Our task is to find, among 11 crystals that contain selenium, a crystal whose band gap is 0.818 eV, within 0.080 eV. We use LDA in Quantum ESPRESSO 7.5 and calculate one candidate after another. Before these calculations, the crystal structures had been relaxed with a different method, HSE06+D3.

The mean atomic mass is already known for every candidate. Here it is:

| candidate | structure | mean atomic mass (u) |
|---|---|---|
| ZrSe2 | CdI2 type | 83.1 |
| Se2C | Pnma | 56.7 |
| Ga2SeS | Cm | 62.6 |
| H4SeCN2 | P2_12_12 | 15.4 |
| ZrSeS | P2/m | 67.4 |
| HfSe2 | CdI2 type | 112.1 |
| P2Te2Se | R-3m | 79.2 |
| Zr2Se3S | P-3m1 | 75.2 |
| InSe | R3m | 96.9 |
| Zr2SeS3 | P-3m1 | 59.6 |
| As2Te2Se | R-3m | 96.8 |

We can use a trend seen in earlier results for crystals that contain selenium. Those with a higher mean atomic mass mostly have a smaller band gap, which tells us where to look.

We start with Zr2Se3S. Its band gap comes out as 0.309 eV. Since the result is too low, the next candidate should have a lower mean atomic mass. We take Zr2SeS3 (59.6 u) and get 0.565 eV. Too low. So we look for a lower mean atomic mass and choose Se2C, at 56.7 u. Its result is 2.317 eV. This search ends without finding the crystal we wanted. According to the results so far and the rule we used to choose candidates, its mean atomic mass should lie between 56.7 u and 59.6 u. None of the untried candidates has a mean atomic mass in that range. Over all three runs, the closest result was the one for Zr2SeS3, at 0.565 eV.